The target is a mean nearest-neighbour distance of 2.3210 Å for CdF2 (fluorite), within 0.0030 Å. The setting to vary is pressure. Each run uses WC in SIESTA. The settings at which a calculation may be performed are restricted to 0, 2.5, 5 and 10 GPa.

A first calculation at 5 GPa gives 2.3073 Å.

So far the result was too low. It is known that pressure usually brings the atoms closer together. That pointed to 2.5 GPa as the next setting. The run gave 2.3191 Å. The value is close enough to the target. No further runs are needed.